The target is a lattice parameter a of 5.6478 Å for AlAs (zinc blende), within 0.0020 Å. The setting to vary is the pressure. Each run uses PBEsol in GPAW. The search is limited to the settings 0, 0.5, 1, 1.5 and 2 GPa.

At 1 GPa, the first run yields 5.6594 Å. The value so far is too high. We know that pressure usually shortens the lattice parameters. The next setting is therefore 1.5 GPa. It gives 5.6473 Å. This is within tolerance. The answer is 1.5 GPa, where the value is 5.6473 Å. The search used two runs.